## Finding the thickness of a film with (100) faces that gives Pb3O4 (Pbam) the wanted mean nearest-neighbour distance

Question: at which thickness of a film with (100) faces does Pb3O4 (Pbam) reach a mean nearest-neighbour distance of 2.2165 Å, to within 0.0005 Å? The answer comes from r2SCAN calculations run in the unnamed plane-wave code. We only have calculations at 6.8, 10.2, 13.6 and 17 Å, so those are the settings to choose from.

At 6.8 Å, the first result is 2.2110 Å. At the end of the range, the first run gave a value that is too low. That leaves settings on one side only. Next is 13.6 Å, which gives 2.2189 Å. With the target between the values at 6.8 Å and 13.6 Å, the next run goes to 10.2 Å and comes out at 2.2164 Å. It is within the tolerance, so the search is done after three runs.